**On the electron affinity of sheets that contain selenium and the choice of a crystal with a set value**

The question is which of 13 sheets that contain selenium has an electron affinity of 5.79 eV, within 0.07 eV. The electron affinity is calculated with LDA in VASP, one candidate at a time. The underlying structures are those obtained from an earlier relaxation with PBEsol.

Earlier calculations give the band gap for each candidate, as shown below.

| candidate | band gap (eV) |
|---|---|
| MoTeSe | 1.36 |
| GeSn2Se4S2 | 0.43 |
| Sn2TeSe | 0.50 |
| BiSbSe3 | 0.53 |
| Ge3Sn3Se8S4 | 0.26 |
| ScBiTe2Se | 0.65 |
| TaNbSe2S2I4 | 1.32 |
| GeSnSe4 | 0.16 |
| Zr3HfSe6S2 | 0.32 |
| GaIn2Se3 | 1.66 |
| BiAsTe2Se | 0.42 |
| BiSbTe2Se | 0.62 |
| SnPHSe3 | 1.34 |

In earlier results for sheets that contain selenium, the electron affinity mostly falls as the band gap rises, and this relation guided which candidate came next.

The search begins with BiAsTe2Se, which gives 4.79 eV. This is too low, so a crystal with a smaller band gap is taken next: GeSnSe4, with a band gap of 0.16 eV. It gives 5.76 eV. Its result meets the target of 5.79 eV within the tolerance, which identifies it as the crystal sought.